Tuning the lattice parameter a of HfN (rock salt) through the share of N replaced by C

The question was what share of N replaced by C brings the lattice parameter a of HfN (rock salt) to 4.493 Å, give or take 0.006 Å. I searched for the answer with LDA in VASP 6.6.1. Of all the settings, only 0, 25, 50, 75 and 100 % are open to me for runs.

Starting at 100 %, I got a value of 4.578 Å. The value from my first run was too high, and that run had used the last setting available in that direction. That left one side only, so I tried 50 % and got 4.522 Å. A linear estimate from the two latest runs gives about 24 %. The nearest available setting is 25 %, and there the result was 4.492 Å. That falls within the tolerance, so I did not need further runs. It took three runs in all.